Matching a set volume per atom for Ni3RuSi4 (Pm) by varying the biaxial strain in the (001) plane

The aim is to find the biaxial strain in the (001) plane at which the volume per atom of Ni3RuSi4 (Pm) reaches 12.63 Å³, to within 0.01 Å³. This is determined from calculations with CHGNet 0.3.0 in the chgnet package. Runs can be carried out at -0.5, 0, +0.5 and +1 %, and nowhere in between.

The first run, at 0 %, gives 12.60 Å³.
At this stage the result is too low. It is known that stretching a crystal usually gives it more volume, so the search moved to +1 %, which gave 12.66 Å³.
A straight line through the last two runs reaches the target at about +0.50 %. The nearest available setting is +0.5 %, which gives 12.63 Å³.
The run at +0.5 % gives 12.63 Å³, which meets the target of 12.63 Å³. This took three runs in all.